Finding the biaxial strain in the (100) plane that sets the in-plane stress of Ta4Co7Cu (C2/m)

Which biaxial strain in the (100) plane brings the in-plane stress of Ta4Co7Cu (C2/m) to -2.932 GPa? We accept results within 0.500 GPa. Each run is done with GPAW at the PBEsol level. Only the settings -1, -0.5, +0.5 and +1 % are available for runs.

Run 1 is at +0.5 % and gives 2.484 GPa.

The search stands at a value that is too high. It is known that more stretching needs more tensile stress. Following that, the next setting is -0.5 %. It gives -2.606 GPa. This value is close enough to the target of -2.932 GPa. The search took two runs.